### Search over biaxial strain in the (001) plane for a target strain normal to the plane of AlB2N3 (Cm)

We search for the biaxial strain in the (001) plane that brings the strain normal to the plane of AlB2N3 (Cm) to -2.28 % ± 0.30 %, using rev-vdW-DF2 in VASP 6.6.1. Runs are restricted to -2.4, -1.2, +1.2 and +2.4 %, with no intermediate settings possible.

At -2.4 %, the first calculation yields 2.91 %.

Because a crystal that is stretched in a plane usually gets thinner across it, a value that is too high points to -1.2 % as the next setting. That run gives 1.37 %.

A linear estimate from the last two points gives about +1.6 %. The closest setting available, +1.2 %, gives -1.15 %.

By a linear estimate, the target lies at about +2.3 %. The next run uses +2.4 %, the nearest available, and gives -2.12 %.

With the result this close to -2.28 %, within the tolerance, no further runs are needed. The search took four runs.